For Al2SiO5 (Pnma), we searched for the biaxial strain in the (100) plane yielding an in-plane stress of -5.042 GPa within 0.900 GPa, with each run calculated at the PBEsol level in VASP. Runs can be carried out only at -3, -1.5, +1.5 and +3 %, with no intermediate settings.

We began at -3 %, which yields -9.945 GPa. With the current value too low, the choice of the next setting follows from the fact that more stretching needs more tensile stress. Accordingly, -1.5 % is calculated next and yields -4.819 GPa.

The result lies close enough to -5.042 GPa to fall within the tolerance, and no further runs are needed. By interpolating between the calculated points, we estimate that exactly -5.042 GPa is reached near -1.57 %.